# Finding the share of Se replaced by I that gives RuSe2 (Pnnm) the wanted lattice parameter c

For RuSe2 (Pnnm), I look for the share of Se replaced by I that brings the lattice parameter c to 3.832 Å, with a tolerance of 0.003 Å. Each run is a PBE calculation in Quantum ESPRESSO. For this question, I am limited to 0, 6.25, 12.5 and 25 %.

I begin at 6.25 %, which gives 3.809 Å. The value so far is too low, but I do not yet know which way to go. A second run at 0 % gives 3.788 Å. A straight line through the last two runs reaches the target at about 13.1 %. The nearest setting available is 12.5 %, which gives 3.834 Å. The result is close enough to the target, so I end the search after three runs.